## Search among crystals that contain oxygen for a set minimum direct gap

This memo tracks a search over 10 crystals that contain oxygen. Target minimum direct gap: 6.85 eV, within 0.10 eV. Runs use revPBE in GPAW, one crystal at a time. Geometry relaxation was done with a different method, PBEsol, before these calculations. The mean atomic mass of each candidate is already known:

| candidate | structure | mean atomic mass (u) |
|---|---|---|
| Zn2CdO3 | Cm | 49 |
| ZrHfSiGeO8 | I-4 | 42 |
| SrZrGa2O6 | R32 | 41 |
| SbO2 | C2/c | 51 |
| SrCaTi2O6 | P4mm | 32 |
| SiO2 | I4_1/amd | 20 |
| LiHgPO4 | Pnma | 43 |
| ZnO | P4_2/mnm | 41 |
| TiPb2O4 | I4/mmm | 75 |
| Zr2TiSiO8 | I-4m2 | 32 |

Earlier results for crystals that contain oxygen show that a higher mean atomic mass mostly goes with a smaller minimum direct gap. This guides the choice.

Start: SbO2, with a minimum direct gap of 2.26 eV. Too low, so we look for a lower mean atomic mass. SiO2 has 20 u. It gives 6.89 eV. Result accepted: SiO2, with 6.89 eV. Total: two runs.